Setting the volume per atom of Hf3TiS8 (I-42m) by varying the pressure

The aim is a volume per atom of 19.394 Å³ for Hf3TiS8 (I-42m), within 0.060 Å³. The pressure required is searched for with CHGNet 0.3.0 in the chgnet package. No settings other than 0, 3, 6 and 9 GPa were considered in the runs.

At 0 GPa, the first run yields 19.844 Å³. The result is too high, and pressure lowers the volume per atom. The next setting is therefore 3 GPa, for which 19.372 Å³ is obtained. This is within the tolerance, and the search is ended. An interpolation between the runs gives about 2.86 GPa as the setting for exactly 19.394 Å³.